Finding the strain along [0001] under uniaxial stress at which MgCdSeS (R3m) attains a chosen mean nearest-neighbour distance

I sought the strain along [0001] under uniaxial stress at which the mean nearest-neighbour distance of MgCdSeS (R3m) reaches 2.5191 Å within 0.0010 Å, using PET-OMat-S calculations in UPET 0.3.1. Calculations can be carried out only at the following settings: -2.4, -1.2, 0, +1.2 and +2.4 %.

I started the search at 0 %, which gave 2.5246 Å.

It is known that stretching a crystal usually moves its atoms apart. As my value so far was too high, I moved to -2.4 %, where the calculation gave 2.5131 Å.

A straight line through the last two runs reaches the target at about -1.1 %. The nearest available setting is -1.2 %, which gave 2.5187 Å.

This lies within the tolerance around the target of 2.5191 Å, so I ended the search after three runs.